Using PBE in CP2K 2026.2, we go through 14 crystals of space group Amm2 that contain oxygen one at a time, looking for a minimum direct gap of 3.73 eV within 0.10 eV.

From earlier calculations we already know the formation energy of each candidate:

| candidate | formation energy (eV/atom) |
|---|---|
| NaZr2BiO6 | −2.519 |
| BaHf2SnO6 | −2.976 |
| ZrGeO3 | −2.322 |
| SrHf2SnO6 | −2.978 |
| CaHf2SnO6 | −2.969 |
| Li2NbVO6 | −2.340 |
| SrZrO3 | −3.248 |
| Ca2ZrTiO6 | −3.135 |
| Zr3HfO8 | −3.446 |
| MoTeSO9 | −0.841 |
| CaTi2PbSeO5 | −2.402 |
| CsHf2AlS5O | −1.520 |
| Ta3VO10 | −2.700 |
| Ba2CaSn3O9 | −2.004 |

The choice is guided by earlier results for crystals of space group Amm2 that contain oxygen, in which those with a higher formation energy mostly have a smaller minimum direct gap.

1. Starting with Li2NbVO6, we get 2.17 eV.
2. Below the target, so we choose SrZrO3, whose formation energy of −3.248 eV/atom is lower, and obtain 3.76 eV.

So this is the crystal we wanted, and the search ends here.